Among 13 crystals of space group R3m, we look for one whose volume per atom comes to 22.2 Å³, allowing 0.6 Å³. The volume per atom is obtained with rev-vdW-DF2 in VASP, candidate by candidate.

The table below lists the mean atomic mass of each candidate, which is already known.

\begin{tabular}{lr}
\hline
candidate & mean atomic mass (u) \\
\hline
Si3Ge2PbC2 & 57.59 \\
Ge2BiSbS5 & 70.70 \\
GaGeBiTe4 & 123.10 \\
CrPI & 69.96 \\
GaSbTeSe2 & 95.41 \\
GaInSbN & 80.08 \\
MgSn7O8 & 61.45 \\
Si6GeC7 & 23.23 \\
MgReAs2 & 90.09 \\
LiPO3 & 17.18 \\
FeIBr & 87.55 \\
Pb2Bi2Te5 & 163.37 \\
Si2SnC & 46.72 \\
\hline
\end{tabular}

Earlier results for crystals of space group R3m show that those with a higher mean atomic mass mostly have a larger volume per atom. This trend guides the choice of candidates.

The search starts with Pb2Bi2Te5. Its volume per atom is 35.5 Å³.

Above the target as it is, this result calls for a crystal with a lower mean atomic mass. The choice falls on FeIBr, with 87.55 u, which gives 27.2 Å³.

Fitting a straight line to the last two results gives about 41.88 u as the mean atomic mass for the target. With 46.72 u, Si2SnC is the nearest candidate left, and it comes out at 17.1 Å³.

The linear estimate from the last two results is a mean atomic mass of about 67.34 u. Closest to this among those left is CrPI at 69.96 u, giving 22.3 Å³.

That matches the target of 22.2 Å³ within the tolerance, so this is the crystal that was looked for.